Search over pressure for a target lattice parameter c in GaCuTeO (P3m1)

The question is at which pressure the lattice parameter c of GaCuTeO (P3m1) reaches 6.7231 Å, within 0.0070 Å. Calculations with PBE+U in GPAW answer it. Runs are available only at 0, 1.5, 3 and 4.5 GPa.

Run one is at 0 GPa and gives 6.8530 Å. So far the result is too high. Because pressure usually shortens the lattice parameters, the search moved to 3 GPa. That run gave 6.7611 Å. A linear estimate from the last two runs puts the target near 4.2 GPa. The closest setting is 4.5 GPa, which gives 6.7207 Å. The target of 6.7231 Å is reached within the tolerance. The search ends here after three runs.